Problem: find the biaxial strain in the (111) plane for which the calculated strain normal to the plane of LiPb2IO6 (Fm-3m) lies within 0.20 % of -1.75 %. Method: PBE, in VASP. Only the following settings are available for runs: -3, -1.5, +1.5 and +3 %.

The first run, at +1.5 %, gives -1.03 %. At this stage the value is too high. Physics helps with the next step: a crystal that is stretched in a plane usually gets thinner across it. We therefore choose +3 %, which gives -1.83 %. This result is close enough to the target of -1.75 %, and we stop here after two runs.